A target density among crystals of space group R-3m

The question here is which of 13 crystals of space group R-3m has a density of 4.809 g/cm³, within 0.300 g/cm³. The density is calculated for one candidate at a time with r2SCAN in VASP 6.6.1. Listed below is the mean atomic mass of each candidate, which is already known.

| candidate | mean atomic mass (u) |
|---|---|
| GaFe6Si | 54 |
| RuWN2 | 78 |
| Li4MgP2 | 16 |
| Ca3As2O8 | 31 |
| TaAgN2 | 79 |
| NiPtSi4 | 61 |
| SrLi2Ga | 43 |
| SiC | 20 |
| InAgSe2 | 95 |
| Co4CuPt3O8 | 63 |
| Ru2N | 72 |
| MgNiO2 | 29 |
| AuIrSe2 | 137 |

Earlier results for crystals of space group R-3m show that those with a higher mean atomic mass mostly have a higher density. This guides the choice among the candidates. The first candidate is Li4MgP2, with a density of 1.428 g/cm³. To bring the value up, the next candidate is SrLi2Ga, whose mean atomic mass is higher at 43 u. The result is 2.919 g/cm³. The last two results, joined by a straight line, point to a mean atomic mass of about 77 u. With 78 u, RuWN2 comes closest of the remaining candidates. Its result is 13.006 g/cm³. Drawing a straight line through the last two results places the target near a mean atomic mass of 50 u. The closest remaining candidate is GaFe6Si, with 54 u, which yields 7.723 g/cm³. Taken together, the four runs narrow the expected mean atomic mass of the wanted crystal to the range between 43 u and 54 u, with 4.809 g/cm³ as the aim. None of the candidates not yet tried lies in that range, so the search stops here. The closest value obtained was 2.919 g/cm³, for SrLi2Ga.